In this part we want to find the pressure at which the maximum zone-centre phonon frequency without LO shift of NbC (rock salt) reaches 522.2 cm⁻¹, within 0.8 cm⁻¹. To answer this we ran calculations with RPBE in GPAW. Only the settings 0, 1.5, 3 and 4.5 GPa were possible for the runs.

The first run, at 0 GPa, gives 511.3 cm⁻¹.

The value from the first run, at the extreme setting, was too low. With only one direction left to go, we moved on to 1.5 GPa. This run gave 516.7 cm⁻¹.

Drawing a straight line through the last two results puts the target near 3.0 GPa, so we ran the closest available setting, 3 GPa, and got 522.1 cm⁻¹.

We stopped here, since this result is within the tolerance. In total the search took three runs.